Searching among crystals that contain tin for a prescribed shear modulus

The shear modulus is to be calculated, candidate by candidate, for 12 crystals that contain tin until one matches 13.88 GPa within 2.00 GPa. All runs use r2SCAN+rVV10 in the unnamed code.

Below, each candidate is given with its volume per atom from prior calculations.

| candidate | structure | volume per atom (Å³) |
|---|---|---|
| SnPb2I6 | P-3m1 | 41.769 |
| Lu3ScAu4Sn4 | P-43m | 23.311 |
| Ge3Sn | P-4m2 | 25.479 |
| NbSnS4 | P-3m1 | 21.251 |
| LuSc3Au4Sn4 | P-43m | 22.609 |
| SiSnS4 | P-4m2 | 23.276 |
| SiSn | Imm2 | 28.349 |
| SnPb3Se4 | C2/m | 31.044 |
| Si3Ge2SnC6 | P-62m | 15.636 |
| BaSnO2 | P4mm | 18.009 |
| Sn3I5Br | P3m1 | 39.647 |
| SnSeS | P3m1 | 24.680 |

The choice of the next candidate follows a trend seen in earlier results for crystals that contain tin: a larger volume per atom mostly accompanies a lower shear modulus.

The search begins with Ge3Sn. Its calculated shear modulus is 42.42 GPa.

Since the value lies above the target, we choose SnPb2I6, a crystal with a larger volume per atom (41.769 Å³). It returns 7.25 GPa.

The last two results, joined by a straight line, point to a volume per atom of roughly 38.698 Å³. Sn3I5Br, with 39.647 Å³, is nearest among those left and returns 7.19 GPa.

Contrary to the expected trend, Sn3I5Br moves the result away from the target. The volume per atom is clearly not the whole story. Since the value lies below the target, we choose SnPb3Se4, a crystal with a smaller volume per atom (31.044 Å³). It returns 12.83 GPa.

After four runs, this crystal is identified as the one sought.